The aim is to find the biaxial strain in the (001) plane at which the mean nearest-neighbour distance of Fe2Ni3Pt3 (P4mm) reaches 2.498 Å, to within 0.002 Å. This is answered with EAM calculations in LAMMPS 22 Jul 2025. The available runs are restricted to -2, -1, 0, +1 and +2 %.

Starting at 0 % yields 2.485 Å. This is below the target, and a single run does not show which way to move, so a second run is made at -2 %. It gives 2.502 Å. With the results at -2 % and 0 % on either side of the target, -1 % is chosen as a point in between, giving 2.493 Å. None of the available settings gives a result within tolerance. The nearest is -2 %, at 2.502 Å. The target, 2.498 Å, lies between the results for the neighbouring settings -2 % and -1 %, and a straight line between these reaches it at about -1.6 %.